**Finding the share of Pt replaced by Co that gives FeNiPt2 (Pmm2) a chosen mean nearest-neighbour distance**

Using PET-OMat-S in UPET, we look for the share of Pt replaced by Co that brings the mean nearest-neighbour distance of FeNiPt2 (Pmm2) to 2.577 Å, within 0.010 Å. Only the settings 0, 25, 50, 75 and 100 % are available for runs.

The first run, at 25 %, gives 2.601 Å. Too high, then, and with one run there is no telling which direction helps. A run at 50 % follows and yields 2.544 Å. None of the available settings is within the tolerance. The target, 2.577 Å, falls between the results for 25 % and 50 %, and these two are neighbours. Of the two, 25 % is closer, with 2.601 Å. Drawing a straight line between the two results gives about 36 % for the target.